Target: a mean nearest-neighbour distance of 2.0522 Å for RbHf2GaO6 (P4/mmm), within 0.0010 Å, reached by adjusting the pressure. Each run is a PBEsol calculation in Quantum ESPRESSO. Runs can be performed at the following settings only: 0, 2.5, 5, 7.5 and 10 GPa.

At 10 GPa, the first result is 2.0319 Å. So far the result is too low. It is known that pressure usually brings the atoms closer together. The next setting was therefore 5 GPa, which gave 2.0455 Å.

The last two runs, joined by a straight line, point to about 2.5 GPa. At 2.5 GPa, the nearest available, 2.0529 Å is obtained. With this, the target of 2.0522 Å is matched within the tolerance. The search ends here.